Among 12 crystals of space group Pm-3m that contain niobium, which reaches a density of 10.88 g/cm³ to within 0.20 g/cm³? Unnamed-code calculations with PBE, one candidate at a time, will tell. Already available for every candidate is its mean atomic mass:

```
candidate   mean atomic mass (u)
NbRu3C                        82
NbAl3N4                       29
Nb3As2                        86
NbC4                          28
HfNb3F                        95
Nb3RuC                        78
Nb3C2                         61
Nb2Ga3C3                      54
NaHf3NbBi3                   160
NbFe3Sn                       76
ZrTa3Nb                      145
Nb3CdB                        80
```

In earlier results for crystals of space group Pm-3m that contain niobium, mean atomic masses and densities mostly rise together: a higher mean atomic mass, a higher density. The selection follows this trend.

We start with NbAl3N4 and obtain 5.10 g/cm³.

Too low, so next comes a crystal with a higher mean atomic mass: ZrTa3Nb, at 145 u. It gives 10.77 g/cm³.

This is the crystal that was looked for. Total: two runs.